A search was made among 10 crystals that contain arsenic for a volume per atom of 13.1 Å³, within 0.3 Å³, with each candidate calculated in turn using PBE+U in VASP 6.6.1.

The table below gives the known mean atomic mass of each candidate.

\begin{tabular}{lrr}
\hline
candidate & structure & mean atomic mass (u) \\
\hline
Gd2NiAs2 & P6\_3/mmc & 104.61 \\
Ti2FeAs2O10 & P2\_1/c & 30.76 \\
Zn2CrAs2O9 & P1 & 34.04 \\
Gd3In2As4 & Pnnm & 111.23 \\
Eu2Ni12As4P3 & P-6 & 66.71 \\
VAg2AsO6 & P-1 & 43.76 \\
CsFeAs3O9 & P-6c2 & 39.82 \\
MnFeAs2O7 & C2 & 33.87 \\
CoAgAsO4 & P2\_1/c & 43.67 \\
Ba2MnAs2O8 & C2/m & 46.73 \\
\hline
\end{tabular}

For crystals that contain arsenic, previous results indicated that the mean atomic mass and the volume per atom mostly rose together, those with a higher mean atomic mass having a larger volume per atom. This informed the selection.

The first calculation, for CsFeAs3O9, yielded 17.1 Å³. As the value exceeded the target, the next candidate was Ti2FeAs2O10, whose mean atomic mass was lower at 30.76 u. The result was 13.2 Å³. With this result the search was complete, as the crystal met the target.